Required biaxial strain in the (11-20) plane for a given volume per atom of ZrCo6Ge6 (P6/mmm)

Goal: find the biaxial strain in the (11-20) plane that brings the volume per atom of ZrCo6Ge6 (P6/mmm) to 13.026 Å³ within 0.030 Å³, using PET-OMAD-S calculations in UPET. Only the following settings can be run: -1.6, -0.8, 0, +0.8 and +1.6 %.

The first run, at 0 %, gives 12.736 Å³. Status: the value is too low. From physics, stretching a crystal usually gives it more volume. I therefore ran +0.8 % next, which returned 12.871 Å³. A linear estimate from the last two points puts the target near +1.72 %. I ran the closest setting, +1.6 %, and got 13.011 Å³. This value is acceptable, and I stopped the search.